Using the unnamed code and r2SCAN, a series of runs was performed on Mg3As2P4 (P-43m) to locate the share of Mg replaced by Zn at which its volume per atom equals 21.70 Å³ within 0.10 Å³. Calculations are available only at 0, 33.3, 66.7 and 100 %.

The first run, at 66.7 %, gives 21.01 Å³. A second run at 0 % is needed to find the direction, since the value so far is too low. It returns 22.43 Å³.

Fitting a straight line to the two most recent points suggests about 34 %. The closest setting that can be used is 33.3 %, where the result is 21.71 Å³. This result is close enough to the target, within the stated tolerance, and the search ends at this point.

The runs described above are listed below in the order in which they were carried out.

| share replaced (%) | volume per atom (Å³) |
|---|---|
| 66.7 | 21.01 |
| 0 | 22.43 |
| 33.3 | 21.71 |